## How the elastic constant C11 of Al (fcc) depends on pressure: status of the search

The aim of this search is the pressure that brings the elastic constant C11 of Al (fcc) to 187.4 GPa within 3.0 GPa. All runs use PBEsol in VASP. I have set up calculations at 0, 2.5, 5 and 10 GPa only. Settings between these values are not possible.

My first calculation was at 0 GPa. The result is 122.9 GPa. First run: extreme setting, value too low. Remaining settings lie on one side. Run at 5 GPa gives 155.0 GPa.

Fitting a line to the last two runs puts the target at about 10.0 GPa, so I went to 10 GPa as the nearest setting. It gives 185.3 GPa. Since this is within the tolerance, no further runs were needed.

The table below lists all the runs I have described so far, in the order I made them.

| pressure (GPa) | C11 (GPa) |
|---|---|
| 0 | 122.9 |
| 5 | 155.0 |
| 10 | 185.3 |